# On the strain along [111] under uniaxial stress required for a given uniaxial stress in BaZrO3 (cubic perovskite)

The aim is to find the strain along [111] under uniaxial stress at which BaZrO3 (cubic perovskite) has a uniaxial stress of 2.0 GPa, to within 0.4 GPa. Calculations were carried out with rigid-ion Morse in LAMMPS. Calculations are available only at -2, -1, +1 and +2 %.

At −2 %, the initial calculation yields −4.4 GPa. The result up to this point is too low. Given that more stretching needs more tensile stress, the setting +1 % is taken next, and it gives 2.1 GPa. The tolerance is satisfied with this run, which concludes the search after two runs.